For AlCu4 (R-3m), the share of Cu replaced by Co yielding a lattice parameter c of 10.108 Å to within 0.010 Å is sought. PET-OMat-S calculations with UPET 0.3.1 are used for this purpose. Only the settings 0, 12.5, 62.5, 75 and 100 % were accessible to the calculations.

The search is started at 75 %, where 10.144 Å is obtained.

The result is too high. Since a single run does not indicate which direction to take, a further calculation at 100 % is made, yielding 10.105 Å. The result falls within the tolerance, and the search was terminated at this point.